We look for a volume per atom of 24.453 Å³, within 0.700 Å³, among 15 crystals that contain germanium. The candidates are calculated one after the other with PBE+D3(BJ), run in GPAW.

Each candidate comes with a known mean atomic mass, as listed here.

| candidate | structure | mean atomic mass (u) |
|---|---|---|
| SiGeN2F2 | Cmmm | 28 |
| GeSnSe4 | P2/m | 85 |
| NaGe3 | Cu3Au type | 60 |
| Sr2ZrGeO6 | Pmm2 | 44 |
| Ge2SeS3 | P3m1 | 53 |
| GeSn2Se6 | C2/m | 87 |
| GeSnSe3S | Pm | 77 |
| Ge4SeS7 | P3m1 | 49 |
| ZnGeN2 | R3m | 42 |
| GeSnSe4 | P-3m1 | 85 |
| GePbAs2 | R3m | 107 |
| GeSn4Se5S5 | P3m1 | 74 |
| Ge2Sn2Se7S | Cm | 81 |
| GeF2 | Pnma | 37 |
| SiGeSb2Cl2 | Pmm2 | 69 |

Among crystals that contain germanium, a higher mean atomic mass has mostly gone with a larger volume per atom in earlier results. This helps us decide which candidate to try. The first candidate is GeSnSe4 (P-3m1), which gives 23.411 Å³. We are below the target, so the next crystal should have a higher mean atomic mass. GeSn2Se6 fits, with 87 u, and gives 24.512 Å³. That value is near enough to the target, and we stop here with this crystal.